Selecting one of the crystals of four elements by its formation energy

Which of the 12 crystals of four elements has a formation energy within 0.1000 eV/atom of -0.4205 eV/atom? I calculated the candidates in turn with PBEsol, using Quantum ESPRESSO. From earlier calculations, the mean nearest-neighbour distance is already available for all candidates:

```
candidate            mean nearest-neighbour distance (Å)
Zr2HfGeO8 (Amm2)                                  1.9604
Al3AsP2O12 (C2)                                   1.6188
AlGa2In2P5 (Imm2)                                 2.4038
NaCNO (R3m)                                       1.5108
CsLaMoO5 (P4/nmm)                                 2.0661
AlGa5PN5 (P3m1)                                   1.9715
Zr2HfNb2N5 (Immm)                                 2.2148
CaZr3Pb2O9 (Amm2)                                 2.0817
NaScI2N2 (P4/mbm)                                 2.2709
La3Sc3Tl2C2 (P-4m2)                               2.5551
HfWMo2N2 (P4mm)                                   2.1544
LiMg5O3F5 (R3m)                                   1.9880
```

Earlier results for crystals of four elements show that those with a larger mean nearest-neighbour distance mostly also have a higher formation energy, and this is used to guide the choice of candidates.

Starting with HfWMo2N2, the result is -0.7635 eV/atom.

Since the result is below the target, I chose a crystal with a larger mean nearest-neighbour distance, namely NaScI2N2 (2.2709 Å), which gave -0.9304 eV/atom.

For NaScI2N2, the outcome departed from the target instead of approaching it, indicating that the mean nearest-neighbour distance is only a rough guide. Since the result is below the target, I chose a crystal with a larger mean nearest-neighbour distance, namely AlGa2In2P5 (2.4038 Å), which gave -0.3405 eV/atom.

This crystal is accordingly the one that was being looked for, and no further candidates need to be examined.